Screening crystals that contain gallium by their formation energy

Suppose we want a crystal with a formation energy of -2.538 eV/atom, give or take 0.090 eV/atom, among 12 crystals that contain gallium. We calculate the formation energy of the candidates one by one with PBEsol, using VASP.

Before starting, it helps to look at the mean nearest-neighbour distance of the candidates, which earlier calculations have already provided.

\begin{tabular}{lr}
\hline
candidate & mean nearest-neighbour distance (Å) \\
\hline
TaNbGa2O8 (Cm) & 1.888 \\
GaInHgTe4 (I-4) & 2.690 \\
Ga5InSb5As (Pmm2) & 2.627 \\
Ga5InAs2P4 (Cm) & 2.388 \\
Al2GaInSb4 (Pmm2) & 2.676 \\
Ga4Bi3Sb (I4mm) & 2.877 \\
LaGa2 (P6/mmm) & 2.744 \\
Ga2Si2O7 (C2/m) & 1.689 \\
AlGa3Ir4 (Im-3m) & 2.610 \\
Al2Ga5Sb3As4 (R3m) & 2.505 \\
AlGa6InAs4P4 (P1) & 2.390 \\
AlGa3Sb2As2 (Cmm2) & 2.525 \\
\hline
\end{tabular}

Among crystals that contain gallium, earlier results show that the formation energy is mostly higher when the mean nearest-neighbour distance is larger. This guided which candidate we tried.

We begin the search with LaGa2 and obtain a formation energy of -0.724 eV/atom.

The result is above the target. Following the rule of thumb, we turn to a smaller mean nearest-neighbour distance and try TaNbGa2O8 (1.888 Å), which gives -2.485 eV/atom.

So this is the crystal that was sought, and the search ends at this point.